The target is a Young's modulus of 111.8 GPa, with a tolerance of 3.0 GPa. There are 8 crystals of space group P6_3/mmc to choose from. Each Young's modulus comes from a PBE+D3(BJ) calculation in VASP.

For reference, the table gives the mean nearest-neighbour distance of all candidates. The numbers are from earlier calculations.

```
candidate	mean nearest-neighbour distance (Å)
ZrSe2	2.704
WO2	2.051
MoS2	2.399
WS2	2.407
HfSe2	2.685
TaSe2	2.595
GaTe	2.560
WSe2	2.536
```

The choice of candidate relies on earlier results for crystals of space group P6_3/mmc. In those results, the Young's modulus is mostly lower where the mean nearest-neighbour distance is larger.

The first crystal tried is HfSe2, with a Young's modulus of 48.6 GPa. This lies below the target. Next is MoS2, whose mean nearest-neighbour distance is smaller, at 2.399 Å. Its result is 110.2 GPa. The target is met by MoS2, with 110.2 GPa, after two runs.